### Pressure needed for Sr2HfSnO6 (P4/mmm) to reach a target mean nearest-neighbour distance

The task was to find the pressure at which the mean nearest-neighbour distance of Sr2HfSnO6 (P4/mmm) reached 2.19 Å, within 0.01 Å. This was determined with PBE calculations in VASP. No runs could be made outside the settings 0, 4, 8 and 16 GPa.

A first calculation at 0 GPa returned 2.23 Å. The last result was too high. The next setting, 8 GPa, was chosen on the side indicated by the fact that pressure usually brings the atoms closer together. It gave 2.19 Å. That value lay within the tolerance, and the search was closed.